**Screening single layers that contain iodine for a target energy above the bulk**

Among 12 single layers that contain iodine, we search for one with an energy above the bulk of 0.20 J/m², within 0.01 J/m². Candidates are calculated one at a time with PET-MAD-S 1.6+D3(BJ) in UPET.

The mean nearest-neighbour distance of each candidate is known from earlier calculations:

| candidate | mean nearest-neighbour distance (Å) |
|---|---|
| BiSbS2I2 | 2.73 |
| TiIN | 2.27 |
| MgZnI4 | 2.86 |
| CuI | 2.58 |
| Be2PI | 2.19 |
| CaCdI4 | 3.03 |
| ThTe2I2 | 3.02 |
| Tl2Pt4Bi3I3 | 2.75 |
| BiIO | 2.68 |
| KYI2F2 | 2.63 |
| BiTeI | 3.11 |
| LaI3 | 3.19 |

For single layers that contain iodine, earlier results show that a larger mean nearest-neighbour distance mostly goes with a lower energy above the bulk, and the choice of candidates follows this.

First, Be2PI is calculated: 0.31 J/m².

The value is above the target. A candidate with a larger mean nearest-neighbour distance, CuI at 2.58 Å, gives 0.31 J/m².

The result is too high. Next is MgZnI4, whose mean nearest-neighbour distance is larger (2.86 Å), giving 0.22 J/m².

By a straight line through the two latest results, the target lies near a mean nearest-neighbour distance of 2.92 Å. ThTe2I2, at 3.02 Å, is nearest and gives 0.22 J/m².

To lower the result, CaCdI4 is chosen for its larger mean nearest-neighbour distance of 3.03 Å. It gives 0.20 J/m².

The result meets the target of 0.20 J/m² within tolerance, and the search ends with this crystal after five runs.